Our goal here: a density of 4.553 g/cm³ for CsPbBrCl2 (P4/mmm), within 0.020 g/cm³, by choosing the right share of Cl replaced by I. All runs are done with PBEsol in Quantum ESPRESSO 7.5. The settings we are able to run are 0, 25, 50, 75 and 100 %, and no others.

Starting at 75 %, we obtain 4.787 g/cm³. Too high so far. To see which way the value moves, we try 50 % and get 4.668 g/cm³. The linear estimate from the last two runs is about 26 %. At 25 %, the nearest available setting, we get 4.544 g/cm³. That falls within the tolerance, so the search is finished.